**Adjusting the strain along [110] under uniaxial stress to reach a set density in SnO (P4/nmm)**

To establish the strain along [110] under uniaxial stress that gives SnO (P4/nmm) a density of 6.625 g/cm³ (tolerance 0.006 g/cm³), a series of r2SCAN+D3(BJ) calculations was performed with the unnamed plane-wave code. Runs are available at -3, -2, -1 and 0 % and at no other settings.

At 0 %, the initial run gave a value of 6.494 g/cm³.

The current result was too low, and given that stretching a crystal usually lowers its density, the appropriate next setting was -2 %. This run returned 6.579 g/cm³.

A linear estimate based on the last two runs places the target near -3.1 %. We therefore calculated at -3 %, the closest available setting, and obtained 6.622 g/cm³.

The result is within the tolerance, and no further runs were needed. In total the search took three runs.